The task is to find the pressure at which the density of Re (hcp) reaches 21.439 g/cm³, within 0.030 g/cm³. This is determined by calculations with rev-vdW-DF2 in CP2K 2026.2. Calculations are available only at the following settings: 0, 2.5, 5, 7.5 and 10 GPa.

At 0 GPa, the calculated value is 20.922 g/cm³. The current result is too low. Since pressure raises the density, the next run uses 5 GPa, on the side this indicates. It gives 21.194 g/cm³.

A straight line through the last two runs reaches the target at about 9.5 GPa. The nearest available setting is 10 GPa, which gives 21.455 g/cm³. The deviation from the target is within the tolerance, which ends the search.